Using SevenNet with SevenNet-0+D3(BJ), maximum zone-centre phonon frequency without LO shift is calculated candidate by candidate to find which of 8 crystals of space group P2 reaches 1096.53 cm⁻¹ within 30.00 cm⁻¹. As a starting point, the table below gives the mean nearest-neighbour distance of each candidate from earlier calculations.

| candidate | mean nearest-neighbour distance (Å) |
|---|---|
| ZrHfI8 | 2.786 |
| ZrHfCl8 | 2.397 |
| SnSiO4 | 1.720 |
| SiSnCO6 | 1.527 |
| TaNbGa2O8 | 1.937 |
| TiSiO4 | 1.681 |
| Ag2Si2O5 | 1.783 |
| TiSiCO6 | 1.509 |

Guided by earlier results for crystals of space group P2, in which a larger mean nearest-neighbour distance mostly accompanies a lower maximum zone-centre phonon frequency without LO shift, the search picks candidates accordingly.

We begin with SnSiO4, obtaining 1030.34 cm⁻¹. Next is SiSnCO6, whose mean nearest-neighbour distance of 1.527 Å is smaller. Its result is 1185.26 cm⁻¹. The linear estimate for mean nearest-neighbour distance is about 1.638 Å. Of the remaining candidates, TiSiO4 (1.681 Å) is nearest and returns 1099.32 cm⁻¹. The result matches the target of 1096.53 cm⁻¹, so this crystal is the one sought.